Selecting from crystals of space group Imma by band gap

The aim is to find, among 9 crystals of space group Imma, one with a band gap of 1.813 eV (tolerance 0.100 eV). Candidates are calculated one by one using PBEsol in CP2K. Geometry relaxation was done separately with r2SCAN, and the resulting structures were used as they stood. The table below gives the known mean atomic mass for every candidate.

```
candidate   mean atomic mass (u)
LiWSbO6                       45
LiTaTeO6                      46
WSnS4                         72
Si2GeN4                       26
SrRuO3                        47
YAlO3                         33
CaMgHN                        20
Si2SnN4                       33
BaCu2PbTe4                   123
```

The choice was guided by earlier results for crystals of space group Imma: where the mean atomic mass is higher, the band gap is mostly smaller. The first candidate is CaMgHN, with a band gap of 1.939 eV. Too high. Moving to a higher mean atomic mass, the search takes Si2GeN4, at 26 u, which returns 1.838 eV. As this is close enough to the target of 1.813 eV, no further crystals were examined.